This search goes through 11 crystals that contain manganese looking for a formation energy of −0.3245 eV/atom, within 0.0800 eV/atom. We run rev-vdW-DF2 in VASP 6.6.1 on one candidate at a time.

Each candidate's mean atomic mass is known in advance, and the list is below.

\begin{tabular}{lr}
\hline
candidate & mean atomic mass (u) \\
\hline
MnCl2 (fluorite) & 41.95 \\
MnSbTe3 (C2/m) & 111.90 \\
MnBiTe3 (C2/m) & 129.34 \\
MnGeO2 (P4mm) & 39.89 \\
MnSn (P2\_13) & 86.82 \\
Mn2BiCl (P4mm) & 88.58 \\
TiMnPbO4 (I4mm) & 53.43 \\
Li2Mn3F8 (R-3m) & 25.44 \\
Mn3Ge (Pm-3n) & 59.36 \\
MnBiSO2 (Pmm2) & 65.60 \\
MnSbS3 (C2/m) & 54.58 \\
\hline
\end{tabular}

Previous calculations on crystals that contain manganese show a pattern: where the mean atomic mass is higher, the formation energy is mostly higher as well. This steers our choice.

The search opens with MnGeO2. Its formation energy is −1.1714 eV/atom. To bring the value up to the target, we chose a crystal with a higher mean atomic mass, namely MnBiSO2 at 65.60 u. The result is −0.9853 eV/atom. The result is below the target, so the next pick has a higher mean atomic mass. That is MnSn, with 86.82 u, and it gives 0.1538 eV/atom. We are stopping the search at this point. Based on what we have computed and on the rule we followed, the wanted mean atomic mass lies somewhere between 65.60 u and 86.82 u. None of the candidates still untried sits in that interval. For the record, MnSn's value of 0.1538 eV/atom was the closest we got.